Steering CoPd2RuSi8 (P4mm) towards a target volume per atom through the biaxial strain in the (001) plane

We set out to find which biaxial strain in the (001) plane gives CoPd2RuSi8 (P4mm) a volume per atom of 14.442 Å³, within 0.030 Å³, by calculating with PBEsol in VASP 6.6.1. The choice is limited, as the calculations can be carried out only at -3, -1.5, 0, +1.5 and +3 %.

At 0 %, the starting point, the result is 14.631 Å³. So far the value is too high. Since stretching a crystal usually gives it more volume, the next setting to try is -3 %, which gives 14.393 Å³.

The target lies between the results at -3 % and 0 %, so the next run is at -1.5 %, between the two. It gives 14.520 Å³. No available setting hits the target. The neighbouring settings -3 % and -1.5 % bracket 14.442 Å³, yet both miss it by more than the tolerance allows. The nearest result comes from -3 %, with 14.393 Å³. Interpolating linearly between them puts the target at roughly -2.4 %.